**Matching a desired elastic constant C11 within a set of crystals of space group P3m1 that contain arsenic**

Here we search 9 crystals of space group P3m1 that contain arsenic for one with an elastic constant C11 of 96 GPa, accepting a deviation of 3 GPa. The calculations, made one candidate at a time, use PET-OMat-S in UPET 0.3.1. Earlier calculations have already given the volume per atom of every candidate. These values are collected in the following table.

| candidate | volume per atom (Å³) |
|---|---|
| Al2BSbAs2 | 22.416 |
| AlGa4B3As4N4 | 14.126 |
| GaIn2As3 | 27.753 |
| Al4In4Sb5As3 | 30.692 |
| GaIn2As2N | 22.799 |
| MgCdAsCl | 29.289 |
| Al3Bi2As | 30.012 |
| ScIn4SbAs5N | 28.100 |
| Ga3AsPN | 18.619 |

To choose among the candidates, we can draw on earlier results for crystals of space group P3m1 that contain arsenic. In these, crystals with a larger volume per atom mostly have a lower elastic constant C11. For the first run we choose Al4In4Sb5As3, and obtain 76 GPa. The result lies below the target. We therefore turn to ScIn4SbAs5N, which has a smaller volume per atom of 28.100 Å³, and obtain 59 GPa. Against our expectation, ScIn4SbAs5N takes us further from the target. Evidently the volume per atom does not determine the result on its own. Since the value is too low, the next candidate should have a smaller volume per atom. We take Al2BSbAs2 (22.416 Å³) and find 95 GPa. This crystal therefore meets the target of 96 GPa, and the search is complete. It took three runs.